Among 11 crystals that contain lead, we look for one whose formation energy is -3.0152 eV/atom, give or take 0.1000 eV/atom, using rSCAN in VASP 6.6.1 to calculate one candidate after another.

Earlier calculations give the volume per atom of each candidate, as listed below.

```
candidate,structure,volume per atom (Å³)
Ti2SnPbO6,R-3,15.48
HgPbS2,R-3m,23.70
CaPbP2,I-42d,29.41
CaPb2,P6_3/mmc,32.42
HfTiPb2O6,P4/mmm,13.00
SiSn2Pb5,P3m1,37.16
La2SnPbO6,R-3,15.94
PbSb,I-4m2,31.21
BaTi2PbO6,P4/mmm,12.41
BaW2PbO8,I-4,15.72
HfSnPb2O6,P4mm,13.79
```

Earlier results for crystals that contain lead show that those with a larger volume per atom mostly have a higher formation energy. This guides the choice of the next candidate.

Calculated first, HfTiPb2O6 yields a formation energy of -2.7102 eV/atom.

The value is above the target, so the next choice is BaTi2PbO6, with a smaller volume per atom of 12.41 Å³, and it gives -3.0130 eV/atom.

That is close enough to the target to end the search, after two runs, with this crystal.